**Selecting among crystals that contain silicon by maximum zone-centre phonon frequency without LO shift**

Which of 14 crystals that contain silicon has a maximum zone-centre phonon frequency without LO shift of 1079 cm⁻¹, within 20 cm⁻¹? We answer this by calculating the maximum zone-centre phonon frequency without LO shift of one candidate after another with PBEsol in VASP. Values of mean nearest-neighbour distance for all candidates, known from earlier calculations, are collected in the table below.

| candidate | mean nearest-neighbour distance (Å) |
|---|---|
| MoSi3C4 (P3m1) | 1.903 |
| Li2HgSiTe4 (I-42m) | 2.605 |
| Ni5Si3 (Cmmm) | 2.343 |
| BeAl2SiN4 (I-42m) | 1.797 |
| Si2Ge3Sn3 (Pmm2) | 2.537 |
| HfCo2Si (P4/mmm) | 2.459 |
| ZnSiN2 (Pna2_1) | 1.815 |
| CaSiO3 (R-3c) | 1.737 |
| HfSi4C5 (I-4) | 1.915 |
| Si7Pb (Amm2) | 2.384 |
| BaZn2Si2 (I4/mmm) | 2.665 |
| BaSi2 (P-3m1) | 2.702 |
| TiPdSi (half-Heusler) | 2.516 |
| HfSiSn2O8 (Cmmm) | 1.915 |

Earlier results for crystals that contain silicon link a larger mean nearest-neighbour distance to a lower maximum zone-centre phonon frequency without LO shift in most cases, and the candidates are chosen accordingly.

As the first candidate, BeAl2SiN4 has a maximum zone-centre phonon frequency without LO shift of 802 cm⁻¹.

Being below the target, the result calls for a smaller mean nearest-neighbour distance. The next candidate, CaSiO3 at 1.737 Å, gives 1066 cm⁻¹.

This crystal is therefore the one sought, found after two runs.